Which of these 9 crystals that contain aluminium has a Young's modulus of 90.1 GPa, give or take 0.6 GPa? We go through them one by one, computing the Young's modulus with GFN1-xTB in tblite. From earlier calculations we already know the volume per atom of each candidate, which is listed here:

| candidate | volume per atom (Å³) |
|---|---|
| Al4GaAs4P (R3m) | 21.99 |
| Al4Ga4As5PN2 (Cm) | 19.47 |
| AlGa5As6 (P3m1) | 23.68 |
| Al2AsP (Pmmm) | 16.82 |
| AlGa3As2P2 (Pm) | 22.71 |
| Al4GaAsP4 (I-4) | 21.60 |
| Al3AsP2 (Pmm2) | 21.43 |
| Al2Ga2BP5 (R3m) | 19.99 |
| Al3GaAs3P (R3m) | 22.05 |

Earlier results for crystals that contain aluminium show that a larger volume per atom mostly goes with a lower Young's modulus, and we use that to pick the next candidate.

We start with Al3GaAs3P, and its Young's modulus comes out as 80.4 GPa. We're below the target, so we pick Al2Ga2BP5, whose volume per atom of 19.99 Å³ is smaller. That gives 100.1 GPa. The linear estimate from the last two results is a volume per atom of about 21.04 Å³. Of those left, Al3AsP2 is nearest, with 21.43 Å³, and it comes out at 90.2 GPa. That settles it: this crystal is the one we were looking for.